# Tuning the density of Co5Mo3 (R32) by share of Co replaced by Ru

At which share of Co replaced by Ru does the density of Co5Mo3 (R32) reach 10.001 g/cm³, within 0.030 g/cm³? This is determined by calculations with r2SCAN in VASP. Runs are possible only at the following settings: 0, 20, 60, 80 and 100 %.

Run 1, at 0 %: 9.918 g/cm³. Since the first run, at the outermost setting, came out too low, the search is confined to the settings on one side of it. The next run, at 20 %, gave 9.988 g/cm³. This meets the target of 10.001 g/cm³ within the tolerance. No further runs were made.